**Search over pressure for a target mean nearest-neighbour distance of SnO (Cmc2_1)**

Target: mean nearest-neighbour distance of SnO (Cmc2_1) equal to 2.164 Å, within 0.001 Å. The pressure needed is found from PET-OMat-S+D3(BJ) calculations in UPET. Calculations can be carried out at 0, 0.5, 1 and 2 GPa and at no other settings.

Starting at 0 GPa, a value of 2.169 Å is found.

Result so far: too high. It is known that pressure usually brings the atoms closer together. Accordingly, 0.5 GPa was run next and gave 2.164 Å.

The result lies within the tolerance of the target, so the search was ended after two runs.